Using GPAW with PBEsol, we search for the biaxial strain in the (0001) plane at which the density of Mg3TeSe2 (P3m1) equals 3.469 g/cm³, allowing 0.005 g/cm³. Runs can be performed at -1.5, -0.75, 0, +0.75 and +1.5 %, but not at any intermediate setting.

The first calculation, at 0 %, yields 3.496 g/cm³. The value we have is too high, and stretching a crystal usually lowers its density. This places the next run at +1.5 %, which returns 3.449 g/cm³. Fitting a straight line to the last two runs gives about +0.86 %. Running at +0.75 %, the nearest setting, yields 3.471 g/cm³. This lies within the tolerance, which completes the search.